We search for the share of As replaced by P that brings the lattice parameter c of LaPd2As2 (I4/mmm) to 10.571 Å within 0.030 Å, using SevenNet-0 in SevenNet. We can run calculations only at 0, 25, 50, 75 and 100 %.

The search begins at 75 %, which gives 10.151 Å. Too low. Since one point does not fix the direction, a second run at 25 % follows and yields 10.373 Å. We need to go further in the same direction and run 0 %, which returns 10.589 Å. This is close enough to 10.571 Å to meet the tolerance, so no further runs follow.